This section searches 11 crystals of space group Pm for a formation energy of −1.2024 eV/atom, with a tolerance of 0.1000 eV/atom. The formation energy is calculated for each candidate in turn, with LDA in VASP. For each candidate, the volume per atom is already known from earlier calculations:

| candidate | volume per atom (Å³) |
|---|---|
| Si2Ge4SnPb | 25.13 |
| TiNi2PdGe4 | 14.54 |
| YAlGa2N4 | 12.31 |
| Si5GeSn2 | 23.20 |
| ScSb3Te5Se | 29.40 |
| La2LuYO6 | 13.90 |
| Ta2VPO10 | 10.56 |
| Zr6HfTaSi8 | 16.63 |
| In4SeS3 | 22.86 |
| HfSi4GeN8 | 11.57 |
| GaSb7As8 | 23.88 |

For crystals of space group Pm, earlier results suggest that the formation energy is mostly higher where the volume per atom is larger. The choice of candidates follows this trend.

The calculation for Si5GeSn2, the first candidate, gives 0.1289 eV/atom.

To bring the value down, a crystal with a smaller volume per atom is chosen: Zr6HfTaSi8, at 16.63 Å³. It gives −0.9374 eV/atom.

By a linear estimate from the last two results, the target lies near a volume per atom of 15.00 Å³. The closest remaining candidate is TiNi2PdGe4 (14.54 Å³), which gives −0.3402 eV/atom.

The result for TiNi2PdGe4 does not follow the rule of thumb and lies further from the target. Other factors besides the volume per atom play a part, and the search goes on. Since the value is too high, the search turns to a smaller volume per atom, choosing Ta2VPO10 (10.56 Å³). It gives −2.6908 eV/atom.

A linear estimate places the target at a volume per atom of about 13.08 Å³. The nearest candidate still available is YAlGa2N4, with 12.31 Å³, and its result is −1.1560 eV/atom.

With this result the target is met, and the search among the crystals is complete.